### Selecting among crystals of space group I-4m2 by their minimum direct gaps

I ask which of 13 crystals of space group I-4m2 has a minimum direct gap of 1.8 eV, within 0.2 eV, and calculate the minimum direct gap one candidate at a time with r2SCAN in the unnamed plane-wave code.

For each candidate, earlier calculations provide the mean nearest-neighbour distance, which I list below.

```
candidate    mean nearest-neighbour distance (Å)
La3Ge2N3O4                                 2.137
Al3Ga2Sb5                                  2.666
Ga3SbAs2                                   2.503
Zr2SiGeO8                                  1.758
CsNaPdI2Br4                                2.836
LuNbSiGeO8                                 1.756
Si4GeC5                                    1.897
La3Ti2N3O4                                 2.147
LaTa2AgO7                                  2.036
Al2CuAsTe2                                 2.523
Hf2SiSnO8                                  1.834
Ti2SiGeO8                                  1.726
Hf2SiGeO8                                  1.754
```

Earlier results for crystals of space group I-4m2 show that those with a larger mean nearest-neighbour distance mostly have a smaller minimum direct gap. I use this trend to guide the choice of the next candidate.

I begin with Hf2SiSnO8 and find a minimum direct gap of 4.2 eV. Since the value is too high, the next candidate should have a larger mean nearest-neighbour distance. I take Ga3SbAs2 (2.503 Å), which yields 0.5 eV. From a linear estimate based on the last two results, I expect the target near a mean nearest-neighbour distance of 2.268 Å. The nearest remaining candidate is La3Ti2N3O4, at 2.147 Å, which yields 1.4 eV. The last two results, joined by a straight line, place the target at a mean nearest-neighbour distance of roughly 1.989 Å. I take LaTa2AgO7, whose mean nearest-neighbour distance of 2.036 Å is closest, and obtain 1.9 eV. The value agrees with 1.8 eV within the tolerance, so this crystal is the answer to the search.